# Selecting among crystals of three elements by minimum direct gap

Among 11 crystals of three elements, one is sought whose minimum direct gap is 2.601 eV, within 0.200 eV. Each candidate is calculated in turn, using PBE in Quantum ESPRESSO.

The following table collects known values. It lists the formation energy of each candidate, as found in earlier calculations.

```
candidate         structure  formation energy (eV/atom)
In6AsP5                  R3                     −0.2345
Al5P4N                 Imm2                     −0.6553
CaLiF3     cubic perovskite                     −3.3581
Ga2PN                 P-4m2                     −0.2143
ZnHgS2                 P3m1                     −0.4310
SrMgBr4              P4/mmm                     −1.7021
Li4IN                  R-3m                     −0.6701
Zn3PbTe4               P3m1                     −0.3656
KLiF2                P4/mmm                     −2.5575
YGaP2                 P-4m2                     −0.6122
HgPb2S3               P-3m1                     −0.3506
```

For crystals of three elements, a higher formation energy mostly goes with a smaller minimum direct gap. The search uses this as a guide.

1. First, CaLiF3 is calculated. The result is 6.600 eV.
2. The value is too high. So the search moves to a higher formation energy. The next candidate is SrMgBr4 (−1.7021 eV/atom), which gives 2.026 eV.
3. Since this is too low, KLiF2 is chosen next. Its formation energy, −2.5575 eV/atom, is lower. It gives 5.584 eV.

The search ended without a match. From the results so far and the search rule, the wanted crystal should have a formation energy between −2.5575 eV/atom and −1.7021 eV/atom. None of the untried candidates lies in that range. The closest result was that of SrMgBr4, with 2.026 eV.